At which strain along [1-100] under uniaxial stress does the density of MgCdGeSnO6 (R3) come to 6.365 g/cm³, within 0.005 g/cm³? Calculations with PBEsol in the unnamed code are used to answer this. Runs can be performed at -2, -1, 0, +1 and +2 %, and at no other setting.

Run 1 is made at 0 % and gives 6.418 g/cm³.

It is known that stretching a crystal usually lowers its density. As the value was too high, the search moved to +2 %, and the result was 6.368 g/cm³.

This meets the target: at +2 %, the value is 6.368 g/cm³, found after two runs.